Finding the pressure that gives Mg2TiO4 (spinel) a chosen minimum direct gap

At what pressure does the minimum direct gap of Mg2TiO4 (spinel) reach 7.21 eV, within 0.01 eV? Calculations with GLLB-SC in GPAW 26.7.0 answer this. The geometry was not relaxed here. That step used PBEsol beforehand. Each run must use one of the listed settings. These are 0, 2.5, 5, 7.5 and 10 GPa.

At 7.5 GPa, the first run gives 7.29 eV. Too high, then. With one run, the direction is not yet clear. We try 10 GPa next and get 7.33 eV. A straight line through the last two runs reaches the target near 2.5 GPa. The closest available setting is 2.5 GPa. It gives 7.19 eV. Between 2.5 GPa and 7.5 GPa the target is crossed. So the next run is at 5 GPa. It gives 7.24 eV. At this point the search stops. Neither 2.5 GPa nor 5 GPa is within the tolerance, although 7.21 eV lies between their results. The two are neighbours. Closest is 2.5 GPa, with 7.19 eV. Interpolating linearly gives about 3.5 GPa for the target.